Using HSE06 in VASP 6.6.1, the minimum direct gap is calculated for candidates from 11 crystals of space group R3m in turn until one lies within 0.1 eV of 3.2 eV. Before the present calculations, each structure was relaxed with r2SCAN. Each candidate's mean atomic mass is known beforehand and is given in the table below.

| candidate | mean atomic mass (u) |
|---|---|
| Zn3Cd2TeS4 | 68 |
| AlGa4P5 | 46 |
| Tl3AsO3 | 105 |
| Tl3AsSe3 | 132 |
| GaN | 42 |
| Tl3AsS3 | 112 |
| Al2Ga5As4P3 | 57 |
| Al3In2P5 | 47 |
| Zn5TeSeS3 | 63 |
| In4As3P | 89 |
| ScInO3 | 42 |

The candidates are crystals of space group R3m. For such crystals of space group R3m, earlier results link a higher mean atomic mass with a smaller minimum direct gap in most cases. The choice relies on this link. The first candidate is In4As3P, with a minimum direct gap of 0.6 eV. The result is too low, so the next candidate has a lower mean atomic mass: GaN, at 42 u. It gives 3.1 eV. This crystal is the one that was looked for, and the search ends here.